The aim is to determine at which pressure the lattice parameter a of InF3 (R-3c) reaches 4.8247 Å, within 0.0200 Å. This is addressed with calculations at the AM05 level in SIESTA. Calculations are available only at 0, 5, 10 and 15 GPa.

Starting at 0 GPa, the calculation gives 5.1440 Å. So far the result is too high. It is known that pressure usually shortens the lattice parameters. The search therefore moves to 10 GPa, and the result there is 4.8651 Å. The result approached the target without reaching it, so the search continues in the same direction. At 15 GPa the value is 4.8201 Å. This is within the tolerance of the target, and the search ends here. By interpolation between the runs, the exact target of 4.8247 Å would correspond to about 14.49 GPa.